# Tuning the electron affinity of Sr5TeSe4 (I4/m) through the thickness of a film with (100) faces

The question for Sr5TeSe4 (I4/m) is this: at which thickness of a film with (100) faces does its electron affinity come to 2.20 eV, within 0.02 eV? Calculations with r2SCAN in the unnamed plane-wave code will tell us. Here the choice is limited: a run can be performed at 5, 9.9, 14.9 and 19.9 Å, and at no other setting.

We begin at 5 Å, where the calculation yields 1.73 eV. A value that is too low at an end of the range tells us which way to go, since settings exist on one side only. The next step is 14.9 Å, and this run gives 2.15 eV. We are moving in the right direction but have not gone far enough. Continuing to 19.9 Å, we obtain 2.21 eV. The result therefore lies close enough to the target of 2.20 eV, and we stop after three runs.